### Y6ScInN8 (P2/m): biaxial strain in the (100) plane required for a target volume per atom

The volume per atom of Y6ScInN8 (P2/m) is to be brought to 13.60 Å³ (tolerance 0.01 Å³) by varying the biaxial strain in the (100) plane. Each run uses PBEsol in VASP. Only the following settings are open for runs: -1.5, -1, -0.5 and 0 %.

The first calculation, at 0 %, yields 13.69 Å³. With the value too high, −0.5 % is taken next, since stretching a crystal usually gives it more volume. Obtained: 13.60 Å³. That meets the target 13.60 Å³ within tolerance. Search stopped after two runs.